Here the task is to pick, out of 12 crystals of space group P3m1, one whose elastic constant C13 is 156.09 GPa, within 6.00 GPa. Each candidate is run separately with SevenNet-l3i5 in SevenNet 0.13.0.

Based on earlier calculations, the candidates have the following mean nearest-neighbour distance:

| candidate | mean nearest-neighbour distance (Å) |
|---|---|
| Zr2HfCN2 | 2.28 |
| ZnCd5Se3S3 | 2.57 |
| CrWCN | 2.09 |
| TaNbC | 2.20 |
| MnZnTeO | 2.21 |
| Al6CoRu3 | 2.49 |
| Zn2CdHgS4 | 2.44 |
| AlGaIn2N4 | 2.00 |
| Ti2VCN2 | 2.10 |
| BaTiS3 | 2.62 |
| Cd2Hg2SeS3 | 2.60 |
| Ce2LuYO6 | 2.30 |

Going by earlier results for crystals of space group P3m1, those with a larger mean nearest-neighbour distance mostly have a lower elastic constant C13. This guides which one to try. I began with ZnCd5Se3S3 and got an elastic constant C13 of 35.85 GPa. Since the result is below the target, I picked TaNbC, with a smaller mean nearest-neighbour distance of 2.20 Å, and got 176.09 GPa. Drawing a straight line through the last two points, the target sits near a mean nearest-neighbour distance of 2.25 Å. The closest remaining candidate is Zr2HfCN2 at 2.28 Å, which gives 159.27 GPa. It falls within the tolerance, so the crystal has been found.